We want the biaxial strain in the (0001) plane at which Sn4SeS7 (R3m) has a mean nearest-neighbour distance of 2.5945 Å. A deviation of up to 0.0008 Å is acceptable. The calculations use MACE-MPA-0+D3(BJ) in MACE 0.3.16. The calculations are limited to the settings 0, +1.2, +2.4 and +3.6 %.

We begin at 0 %. The result is 2.5840 Å. We have a value that is too low. It is known that stretching a crystal usually moves its atoms apart. That points the search toward +2.4 %. With +2.4 % we obtain 2.5942 Å. That is close enough to 2.5945 Å. No further run is needed.